This memo describes a search for the strain along [100] under uniaxial stress at which B8PN7 (Cm) has a density of 3.40 g/cm³, with a tolerance of 0.01 g/cm³. The calculations use PBE in VASP 6.6.1. Only the following settings can be evaluated: -1.6, -0.8, 0, +0.8 and +1.6 %.

At 0 %, the initial run gives 3.38 g/cm³. The value so far is too low. Since stretching a crystal usually lowers its density, the next run uses -0.8 %, which gives 3.40 g/cm³. The result agrees with the target of 3.40 g/cm³ within the tolerance, so no further runs are needed.